Finding a set maximum zone-centre phonon frequency without LO shift among crystals that contain lutetium

Target: a maximum zone-centre phonon frequency without LO shift of 465 cm⁻¹, within 50 cm⁻¹. Candidates: 14 crystals that contain lutetium. Each is calculated in turn with PBEsol in the unnamed plane-wave code. Volume per atom for each candidate, from earlier calculations:

```
candidate  structure  volume per atom (Å³)
LuSbO4        I4_1/a                 11.97
LuAlO3          R-3c                  9.85
LuYF6           P2/m                 14.08
LuMg2TaO6     P4/mmm                 13.36
LuC2          I4/mmm                 12.31
LuH2        fluorite                 10.16
LuGa2InO6      P-3m1                 11.71
Lu2Hf2O7       Fd-3m                 12.51
LuTlTe2       I4/mcm                 32.35
LuWO4           Cmmm                 12.43
KLuMgH6         P3m1                  9.99
LuZrN2          R-3m                 12.27
LuMnRh2      Heusler                 15.72
LuVO4         I4_1/a                 11.19
```

For crystals that contain lutetium, earlier results indicate that the maximum zone-centre phonon frequency without LO shift is mostly lower where the volume per atom is larger. The search uses this to decide which candidate to try. The first candidate is LuC2. Its maximum zone-centre phonon frequency without LO shift is 1627 cm⁻¹. This is too high. The next candidate is LuTlTe2, whose volume per atom is larger, at 32.35 Å³. It gives 158 cm⁻¹. The result is below the target. LuMnRh2 has a smaller volume per atom (15.72 Å³) and is tried next. It gives 186 cm⁻¹. Too low, so the search moves to a smaller volume per atom. LuWO4 has 12.43 Å³ and gives 790 cm⁻¹. Linear estimate: a volume per atom of about 14.20 Å³. Nearest remaining candidate: LuYF6, with 14.08 Å³. Result: 460 cm⁻¹. LuYF6 gives 460 cm⁻¹, which meets the target. Total: five runs.